At which biaxial strain in its plane does the mean nearest-neighbour distance of AsI3 (single layer) reach 2.8491 Å, within 0.0005 Å? We answer this with PBEsol calculations in VASP 6.6.1. We can only run the calculation at 0, +0.5, +1 and +2 %. No other settings are available.

The first setting is 0 %. It gives 2.8445 Å. So far the result is too low. Because stretching a crystal usually moves its atoms apart, the next setting is +1 %. It gives 2.8494 Å. The value matches 2.8491 Å within the tolerance, and no further run is needed.